The band gap is to be 3.69 eV, within 0.10 eV, for one of 11 crystals that contain sodium. Candidates are calculated singly with vdW-DF-C09, using SIESTA 5.4.2.

The mean atomic mass, already known for each candidate, is listed below.

| candidate | structure | mean atomic mass (u) |
|---|---|---|
| NaN3 | R-3m | 16.25 |
| Na2TaNbO6 | R3 | 41.58 |
| Na2NbBiO6 | R3 | 44.39 |
| KNaZn2F6 | Fm-3m | 30.68 |
| BaNa2SiTe4 | I-42m | 90.22 |
| Na2Mg2SbP | P4mm | 41.22 |
| Na2La2SbCl5 | I4/mmm | 62.28 |
| Na2NbSbO6 | R-3 | 35.66 |
| BaNa2SiS4 | I-42m | 42.45 |
| NaTi2BiO6 | P4/mmm | 42.37 |
| NaTaO3 | cubic perovskite | 50.39 |

Earlier results suggest that, for crystals that contain sodium, a higher mean atomic mass usually comes with a smaller band gap, so we choose accordingly.

Candidate 1 is Na2NbSbO6, with a band gap of 2.14 eV. The value is too low. Moving to a lower mean atomic mass, NaN3 (16.25 u) gives 3.74 eV. That matches the target within the tolerance, and the search is complete after two runs.